## The thickness of a film with (100) faces at which Al2Ru (I4/mmm) reaches a given mean nearest-neighbour distance

We look for the thickness of a film with (100) faces that brings the mean nearest-neighbour distance of Al2Ru (I4/mmm) to 2.548 Å. A deviation of 0.002 Å is allowed. The method is r2SCAN, in VASP 6.6.1. We can run the calculation at 6.2, 9.4, 12.5 and 15.6 Å only.

Start at 6.2 Å. The result is 2.519 Å.

The first run sat at an end of the range. Its value was too low. So only the settings on one side are left. We try 9.4 Å next and get 2.548 Å. The value lies within the tolerance, so we stop.